At which share of Pd replaced by Ru does the Young's modulus of Pd (fcc) come to 135.7 GPa, within 20.0 GPa? Calculations with PBEsol in VASP are used to answer this. Results can be obtained for 0, 25, 50, 75 and 100 %, and for no setting in between or beyond.

The first run, at 25 %, gives 260.9 GPa. Since the result is too high and the direction of change is unknown from one point, a run at 75 % is added. It yields 448.5 GPa. The previous step went in the wrong direction, so 0 % is tried instead, with the result 142.1 GPa. The value falls inside the tolerance, which ends the search.